Suppose a mean nearest-neighbour distance of 2.529 Å is required, within 0.010 Å. Which of 11 crystals that contain selenium provides it? We calculate candidates one at a time, using SIESTA 5.4.2 with PW91.

For every candidate, the mean atomic mass is known in advance:

```
candidate      structure  mean atomic mass (u)
Cd6SeS5             P3m1                 76.14
Mg4TeSe2S           Pmm2                 51.85
Mg3SeS2             P3m1                 36.00
LaTiSeO2          P4/mmm                 59.55
Na4Au2SeC           Amm2                 72.11
Rb2Se       antifluorite                 83.30
Hg3SeS2             P3m1                124.14
Ti2P4Se            P-6m2                 42.66
CdHgSeS             P3m1                106.01
Ba2CuSe3             P-6                 95.85
Mg3Hg2SeS4           R3m                 68.13
```

For crystals that contain selenium, a higher mean atomic mass mostly goes with a larger mean nearest-neighbour distance, as earlier results show. We use this to choose.

1. The first candidate is Ba2CuSe3, whose mean nearest-neighbour distance comes out as 2.643 Å.
2. To bring the result down, the search picks a crystal with a lower mean atomic mass: Cd6SeS5 (76.14 u). It gives 2.564 Å.
3. The last two results, joined by a straight line, point to a mean atomic mass of about 67.41 u. Nearest among those left is Mg3Hg2SeS4 (68.13 u), which yields 2.528 Å.

That result matches the target of 2.529 Å, and the search stops after three runs.